At which pressure does the band gap of La2HfPbO6 (R-3) come to 1.9 eV, within 0.1 eV? Calculations with PBEsol, performed in the unnamed code, are used to answer this. Calculations are available only at the following settings: 0, 1.5, 3 and 6 GPa.

The first run, at 0 GPa, gives 2.4 eV.
The first run used the setting at one end of the available range, and its result was too high. Only settings on one side therefore remain, and the next run uses 3 GPa. It gives 2.1 eV.
A straight line through the last two runs reaches the target at about 5.0 GPa. The nearest available setting is 6 GPa, which gives 1.9 eV.
The result agrees with the target of 1.9 eV within the tolerance, so no further runs are needed.

For reference, the complete set of runs is tabulated below in the sequence in which they were carried out.

```
pressure (GPa)  band gap (eV)
0                         2.4
3                         2.1
6                         1.9
```